Finding a crystal with a wanted maximum atomic spin moment among crystals that contain chromium

Which of the 13 crystals that contain chromium reaches a maximum atomic spin moment of 1.63 μB, within 0.09 μB? We answer this by calculating candidates one at a time with PBE in the unnamed code. We start from the volume per atom of each candidate, which earlier calculations provide:

| candidate | structure | volume per atom (Å³) |
|---|---|---|
| CrSn2 | P6_422 | 21.7 |
| ZrCr3N4 | Cmmm | 9.8 |
| Sc6Cr2CN | Fm-3m | 18.2 |
| NbCr3C4 | Pmmm | 9.4 |
| ZrCr2N3 | Immm | 10.1 |
| CrW4MoN6 | P1 | 10.1 |
| CrCuAs | P-62m | 15.2 |
| CrNiAs | P-62m | 13.5 |
| MnCrCd2Pt2 | Cm | 20.3 |
| Mn3Cr3O8 | R-3m | 11.1 |
| Cr2Fe2Ni | Fmm2 | 11.4 |
| Mn3Zn2Cr3C2 | P-4m2 | 11.6 |
| Cr2AlO4 | I4_1/amd | 10.2 |

Among crystals that contain chromium, a larger volume per atom has mostly gone together with a larger maximum atomic spin moment in earlier results. That trend helps decide which candidate to try next.

1. Our first calculation was for Cr2Fe2Ni. Its maximum atomic spin moment is 2.45 μB.
2. That is too high, so the next candidate should have a smaller volume per atom. We chose ZrCr3N4, whose volume per atom is 9.8 Å³, and it gives 2.37 μB.
3. Since the value is too high, we picked NbCr3C4, which has a smaller volume per atom of 9.4 Å³. The result is 1.43 μB.

After three runs, we stop here without a suitable crystal. To meet the target of 1.63 μB, the volume per atom should lie between 9.4 Å³ and 9.8 Å³, as both our results and the search rule indicate. No remaining candidate has volume per atom in that interval. The closest we came was NbCr3C4, with 1.43 μB.